The goal here is to find, among 15 crystals that contain indium, one with an effective electron mass of 0.307 mₑ, within 0.040 mₑ. Candidates were calculated one after another with PBEsol in VASP. Previous calculations already provide the minimum direct gap for all candidates. They are collected in the table.

| candidate | structure | minimum direct gap (eV) |
|---|---|---|
| YInS2 | R3m | 1.63 |
| GaInAg2O4 | P-3m1 | 1.21 |
| LiInS2 | I4_1/amd | 1.54 |
| Sr2TaInO6 | I4/m | 4.17 |
| GaInTeS | Pmn2_1 | 0.98 |
| AlGa3InAs4P | Cm | 0.52 |
| NaInI2O6 | Pc | 1.10 |
| ScGa3In2N6 | P31m | 1.46 |
| LaScIn2O6 | P-3m1 | 2.09 |
| Sc3InB2N6 | C2 | 0.95 |
| InAlSb2 | Cm | 0.48 |
| ZnGa2In2CdO8 | Pm | 0.86 |
| TaNbIn2O8 | P2 | 3.54 |
| Al3InP4 | Pm | 1.66 |
| AlGaIn4N6 | P3 | 0.42 |

Earlier data on crystals that contain indium point the way here. Those with a larger minimum direct gap mostly show a larger effective electron mass.

The search begins with ZnGa2In2CdO8, which gives 0.167 mₑ.

Too low, so we looked for a larger minimum direct gap. The choice is GaInAg2O4, whose minimum direct gap is 1.21 eV, and the result is 0.303 mₑ.

This crystal is the one we were looking for, so the search stops here.